Which pressure brings the lattice parameter c of CoNi2Ru2Si10 (R3m) to 47.7419 Å, within 0.0500 Å, can be answered with r2SCAN calculations in VASP 6.6.1, and that is what was done here. Only 0, 4, 8 and 12 GPa are available as settings for the runs.

Starting at 0 GPa, the calculation yields 48.4314 Å. At this point the result is too high. We know that pressure usually shortens the lattice parameters, so the search moves to 4 GPa, and that run gives 48.1496 Å.

Following a linear estimate based on the last two runs, the target lies near 9.8 GPa. The nearest available choice, 8 GPa, gives 47.8728 Å. The direction was right, but the step was too small. Going further, to 12 GPa, yields 47.6245 Å. Since 8 GPa and 12 GPa are neighbours and their results fall on either side of 47.7419 Å, there is no setting left between them to try. Neither is within the tolerance, so the best we can report is 12 GPa with 47.6245 Å, along with a linear estimate of about 10.1 GPa for where the target would be reached.